We seek, among 13 crystals that contain germanium, a crystal with a density of 3.3 g/cm³. A deviation of 0.2 g/cm³ is accepted. Each candidate is calculated separately with PET-MAD-S 1.6, using UPET 0.3.1. Below, the candidates appear with their known mean atomic mass.

```json
[
  {"candidate": "ScGaGeTe4", "structure": "I-4m2", "mean atomic mass (u)": 100},
  {"candidate": "Ge2Sn", "structure": "P3m1", "mean atomic mass (u)": 88},
  {"candidate": "Hf2TaNbGe4", "structure": "Pmmm", "mean atomic mass (u)": 115},
  {"candidate": "CsGeI2Cl", "structure": "P4/mmm", "mean atomic mass (u)": 99},
  {"candidate": "Si3Ge3P8", "structure": "C2", "mean atomic mass (u)": 39},
  {"candidate": "Pd7Si2Ge2", "structure": "P3m1", "mean atomic mass (u)": 86},
  {"candidate": "Zr2Ge2PI", "structure": "P4mm", "mean atomic mass (u)": 81},
  {"candidate": "YGe", "structure": "Cmcm", "mean atomic mass (u)": 81},
  {"candidate": "GeSnS2", "structure": "R-3m", "mean atomic mass (u)": 64},
  {"candidate": "Si9Ge2C", "structure": "P3m1", "mean atomic mass (u)": 34},
  {"candidate": "Si3Ge5SnPb", "structure": "P1", "mean atomic mass (u)": 77},
  {"candidate": "Si5Ge2Pb5", "structure": "Pmm2", "mean atomic mass (u)": 110},
  {"candidate": "TiSiGe", "structure": "F222", "mean atomic mass (u)": 50}
]
```

Among crystals that contain germanium, a higher mean atomic mass mostly goes with a higher density. We use this to guide the search.

The search starts with ScGaGeTe4, which gives 5.8 g/cm³. The result lies above the target. We therefore turn to a crystal with a lower mean atomic mass: GeSnS2, at 64 u. Its value is 4.8 g/cm³. The value is too high. A lower mean atomic mass is called for, so TiSiGe comes next (50 u). The result is 5.5 g/cm³. The rule of thumb fails for TiSiGe. Its result lies further from the target. So the mean atomic mass is only a partial guide, and the search continues. We are above the target, which points to a lower mean atomic mass. The next candidate is Si9Ge2C, with a mean atomic mass of 34 u, and it gives 3.0 g/cm³. A straight line through the two latest results suggests a mean atomic mass of about 36 u. Since Si3Ge3P8 lies nearest, at 39 u, it is calculated next. The value is 3.3 g/cm³. The search is complete after five runs. This is the crystal sought.